### Among crystals that contain yttrium, a crystal with the wanted mean nearest-neighbour distance

One candidate at a time, PBEsol calculations in VASP give the mean nearest-neighbour distance of 13 crystals that contain yttrium, with the aim of reaching 2.09 Å within 0.03 Å. For every candidate, the mean atomic mass is known in advance. The values are as follows.

| candidate | mean atomic mass (u) |
|---|---|
| YBiSbBrO4 (I4/mmm) | 70 |
| YAl3C3 (P6_3/mmc) | 29 |
| Y3ScGaInN6 (Cm) | 48 |
| Y4Se3S (Pm-3m) | 78 |
| La3YAs4 (Pm-3m) | 101 |
| YCl3 (P6_3/m) | 49 |
| YTiAl2O6 (P4/mmm) | 29 |
| YAl2Ga3N6 (P3m1) | 36 |
| Y3InN4 (P4/mmm) | 55 |
| YInPb2Se5 (Cmc2_1) | 113 |
| Y5GaN6 (P-6m2) | 50 |
| LaYHf2O7 (Imma) | 63 |
| Y2ScAlN4 (C2/m) | 38 |

Earlier results for crystals that contain yttrium show that those with a higher mean atomic mass mostly have a larger mean nearest-neighbour distance. This guides the choice of the next candidate. The first candidate is YInPb2Se5, and its mean nearest-neighbour distance comes out as 2.74 Å. With the value too high, a candidate with a lower mean atomic mass follows. LaYHf2O7, whose mean atomic mass is 63 u, gives 2.12 Å. With this, the search has found the crystal it was looking for after two runs.